Task: among 13 films with (11-20) faces, find one with a surface energy of 3.077 J/m², within 0.100 J/m². The surface energy is calculated one candidate at a time with PBEsol in GPAW 26.7.0. Known from earlier calculations, the mean nearest-neighbour distance values of the candidates are as follows.

```
candidate       crystal structure    film  mean nearest-neighbour distance (Å)
Al2SbAs(11-20)               P3m1  10.4 Å                                2.495
TaP(11-20)                WC type  11.5 Å                                2.491
Si4GeC(11-20)                P3m1   5.4 Å                                2.132
Zn2AsI(11-20)                P3m1   4.2 Å                                2.415
Cd2NF(11-20)                 R-3m   3.5 Å                                2.199
TiTaC2(11-20)                R-3m   7.7 Å                                2.114
Si2GeC(11-20)                P3m1   8.7 Å                                1.997
LiNbS3(11-20)                 R-3   9.2 Å                                2.340
ZnCuS2(11-20)                P3m1   3.7 Å                                2.167
MgGeN2(11-20)                P3m1   8.0 Å                                1.867
GeSnTeS(11-20)                R3m   6.2 Å                                2.565
NbAlN2(11-20)                R-3m   7.2 Å                                2.017
NbGaC2(11-20)               P-3m1   5.3 Å                                2.008
```

The choice rests on earlier results for films with (11-20) faces. There, the surface energy is mostly lower where the mean nearest-neighbour distance is larger. First up: Al2SbAs(11-20). Result: 0.569 J/m². Below target, so NbAlN2(11-20) is chosen for its smaller mean nearest-neighbour distance of 2.017 Å. It yields 3.035 J/m². This is the crystal that was looked for.